# Searching crystals that contain aluminium for a wanted bulk modulus

To find a bulk modulus of 76.50 GPa within 6.00 GPa among 12 crystals that contain aluminium, we calculated the candidates one at a time with MACE-MPA-0 in MACE 0.3.16. From earlier calculations, the candidates have the following values of volume per atom:

| candidate | structure | volume per atom (Å³) |
|---|---|---|
| TaNbAl12Mo2 | Pmmm | 14.98 |
| ScAl2BiO6 | P4/mmm | 10.37 |
| AlCo2Rh | Pmmm | 12.35 |
| AlCoAg | P3m1 | 14.35 |
| Lu4AlGa3O12 | R3 | 11.64 |
| YAl2GaO6 | Cm | 11.61 |
| Al3GaIn3P7 | R3m | 23.18 |
| TaAlCo5Ru | Pmm2 | 12.25 |
| Al6GaBAs8 | P3m1 | 22.47 |
| BaSrAl8 | C2/m | 22.93 |
| Nb3AlN4 | Pm-3m | 10.69 |
| AlGa7Sb2As6 | Pm | 25.21 |

In earlier results for crystals that contain aluminium, the ones with a larger volume per atom have mostly had a lower bulk modulus. We use this to pick the next candidate.

The first candidate is TaNbAl12Mo2, with a bulk modulus of 158.68 GPa.

The result is above the target, so the next candidate should have a larger volume per atom. Al6GaBAs8, with 22.47 Å³, comes out at 78.75 GPa.

That fits, so the search stops with this crystal.